Which of 10 crystals that contain gallium has a band gap of 0.40 eV, within 0.04 eV? The band gap is calculated with WC in FLEUR MaX-R8.1, one candidate at a time. The crystal structures were relaxed beforehand with PBE.

For all candidates, the mean atomic mass is known in advance:

```
candidate         mean atomic mass (u)
InGaZnO4 (R3m)                      45
Sc2GaN3 (P-3m1)                     34
Ga2SbAs (P-4m2)                     84
Y2Sc2GaN5 (R3m)                     41
ZnGaFe6 (P2/m)                      59
Sc4GaN5 (C2/m)                      32
SrYGaO4 (I4mm)                      44
Li2GaPd (F-43m)                     48
Ga4SbAs2P (Amm2)                    73
TiGa5Co (P4/mmm)                    65
```

Since earlier results for crystals that contain gallium mostly pair a higher mean atomic mass with a smaller band gap, the candidates are chosen accordingly. We start with Ga4SbAs2P, which gives 0.00 eV. Below the target, the search moves to a lower mean atomic mass and takes ZnGaFe6 (59 u). This gives 0.00 eV. This lies below the target. With its lower mean atomic mass of 48 u, Li2GaPd is calculated next and gives 0.00 eV. Being below the target, this calls for a lower mean atomic mass. Y2Sc2GaN5, at 41 u, gives 0.38 eV. This result lies within the tolerance, so this crystal is the one looked for.